Finding the pressure at which Si3Ge (R3m) reaches a target mean nearest-neighbour distance

The task is to find the pressure at which Si3Ge (R3m) has a mean nearest-neighbour distance of 2.384 Å, to within 0.001 Å. Calculations with PBE, performed in GPAW, provide the answer. Calculations can be carried out only at the following settings: 0, 0.5, 1 and 1.5 GPa.

The first run, at 1 GPa, gives 2.374 Å. The value obtained so far is too low. Since pressure usually brings the atoms closer together, the next run uses 0.5 GPa, which gives 2.379 Å. According to a straight line through the last two points, the target lies at roughly 0.00 GPa. At 0 GPa, the nearest available setting, the value is 2.384 Å. This agrees with the target of 2.384 Å within the tolerance, which concludes the search after three runs.